### The band gap of crystals that contain fluorine and the search for a wanted value

We seek, among 12 crystals that contain fluorine, a crystal with a band gap of 7.8 eV to within 0.2 eV. Each candidate is calculated in turn with r2SCAN+rVV10, using VASP. The geometries on which these values rest were obtained earlier by relaxation with PBE+D3(BJ). What is known in advance is the mean atomic mass of each candidate, set out below.

| candidate | structure | mean atomic mass (u) |
|---|---|---|
| AgF2 | rutile | 49 |
| MgF2 | rutile | 21 |
| AlCuF4 | Cmmm | 28 |
| InH4NF4 | I4/mcm | 21 |
| SbOF | P2_1/c | 52 |
| GaAuF4 | Cmmm | 57 |
| Ca2SnPbF8 | P4mm | 47 |
| HgF2 | rutile | 80 |
| AgF2 | P2_1/c | 49 |
| In2BiF | P4/nmm | 114 |
| SbOF | Pnma | 52 |
| TaBiF8 | Cmmm | 54 |

Earlier results for crystals that contain fluorine show that those with a higher mean atomic mass mostly have a smaller band gap. This guides the choice among the candidates.

For the first candidate, SbOF (P2_1/c), the band gap is found to be 3.3 eV. As the last result is too low, we move to MgF2, whose mean atomic mass is lower at 21 u, and obtain 7.7 eV. That agrees with 7.8 eV within the tolerance, so this crystal is the one we were looking for.